### Selecting from crystals that contain tin by their effective electron masses

Which of 12 crystals that contain tin has an effective electron mass of 0.216 mₑ, within 0.010 mₑ? To find out, the effective electron mass is calculated with SCAN in VASP for one candidate at a time. Before these calculations, all structures were relaxed with rev-vdW-DF2. For every candidate the minimum direct gap is already known from earlier calculations. The table below collects these values.

```
candidate         minimum direct gap (eV)
GeSnO2 (Cmc2_1)                       2.4
ZnGeSn2O4 (Cm)                        1.4
SnPbTeS (Pmn2_1)                      0.7
GeSnSe2 (Cmc2_1)                      0.4
CdSnO2 (P4/nmm)                       1.4
MgSn3O4 (P4mm)                        2.1
SnPbBr4 (P2/m)                        2.4
MgSnS2 (P4mm)                         1.5
GeSnS2 (Pmc2_1)                       1.4
GeSnS2 (Cmc2_1)                       1.2
Sn3Se2S4 (P3m1)                       1.4
SnPbNF (Amm2)                         1.3
```

In the search that follows, one guide is the trend seen earlier for crystals that contain tin: where the minimum direct gap is larger, the effective electron mass is mostly larger as well.

Calculated first, GeSnO2 has an effective electron mass of 0.439 mₑ. This is too high, so a crystal with a smaller minimum direct gap comes next: MgSn3O4, with 2.1 eV. It gives 0.480 mₑ. Contrary to the rule of thumb, MgSn3O4 lies further from the target than the previous candidate. The minimum direct gap alone does not decide the outcome, and the search goes on. With the last value too high, MgSnS2 is taken next, as its minimum direct gap (1.5 eV) is smaller. The calculation yields 0.289 mₑ. A straight line through the last two results puts the target at a minimum direct gap of about 1.3 eV. Of the crystals left, SnPbNF comes nearest, at 1.3 eV, and gives 0.255 mₑ. According to a straight line through the two most recent results, the target corresponds to a minimum direct gap of about 1.1 eV. Of the crystals not yet calculated, GeSnS2 (Cmc2_1), with 1.2 eV, lies nearest, and it gives 0.291 mₑ. The step to GeSnS2 (Cmc2_1) did not bring the value closer to the target, despite the rule of thumb. Evidently the minimum direct gap is not the only factor, and the search proceeds. Being too high, the value points to a smaller minimum direct gap. Accordingly, SnPbTeS (0.7 eV) is calculated next, giving 0.221 mₑ. This crystal is the one sought, and the search ends after six runs.